Volume per atom of Mn2P2Se3S3 (Cm) as a function of biaxial strain in the (001) plane, and where it meets the target

For Mn2P2Se3S3 (Cm), the aim is to find the biaxial strain in the (001) plane at which the volume per atom becomes 21.11 Å³, within 0.02 Å³. This was done with rev-vdW-DF2, using VASP. Keep in mind that we can run it at -1.5, -1, -0.5 and 0 %, and at no other setting.

The first run was at 0 %, with a result of 21.61 Å³. Up to now the value is too high. It is known that stretching a crystal usually gives it more volume. Following that, the search moves on to -0.5 %, where the result is 21.45 Å³.

The linear estimate from the two latest runs is about -1.56 %. At -1.5 %, the nearest setting available, the result was 21.12 Å³. This result is close enough to 21.11 Å³, so no further runs are needed. The search took three runs in total.

For reference, this is the full list of runs, in the same order as they were carried out.

```json
[
  {"strain (%)": 0, "volume per atom (Å³)": 21.61},
  {"strain (%)": -0.5, "volume per atom (Å³)": 21.45},
  {"strain (%)": -1.5, "volume per atom (Å³)": 21.12}
]
```